Calculations with PET-OMat-S in UPET are run on one candidate at a time to find which of 8 crystals of space group P4_2/mnm has a volume per atom of 12.685 Å³, within 0.400 Å³.

The candidates are listed below with their mean atomic mass, which is already known.

| candidate | mean atomic mass (u) |
|---|---|
| Fe2TeS6 | 48.0 |
| ZrNi4As2 | 68.0 |
| CdO | 64.2 |
| ZnBi2O6 | 64.4 |
| CoSn3 | 103.8 |
| TaO2 | 71.0 |
| SiO2 | 20.0 |
| GeO2 | 34.9 |

Earlier results for crystals of space group P4_2/mnm show that those with a higher mean atomic mass mostly have a larger volume per atom, which guides the choice.

The first candidate is CoSn3, with a volume per atom of 22.570 Å³. The last result is too high, so a crystal with a lower mean atomic mass comes next: Fe2TeS6, at 48.0 u. It gives 18.971 Å³. As the value is above the target, SiO2 is chosen next for its lower mean atomic mass of 20.0 u. It yields 8.050 Å³. A straight line through the last two results puts the target at a mean atomic mass of about 31.9 u. Of those left, GeO2 comes nearest (34.9 u) and gives 9.759 Å³. Search closed without a match. On the results so far and the rule guiding the search, the wanted crystal should have a mean atomic mass between 34.9 u and 48.0 u, but none of the untried candidates falls within that range. The nearest result was that of GeO2, at 9.759 Å³.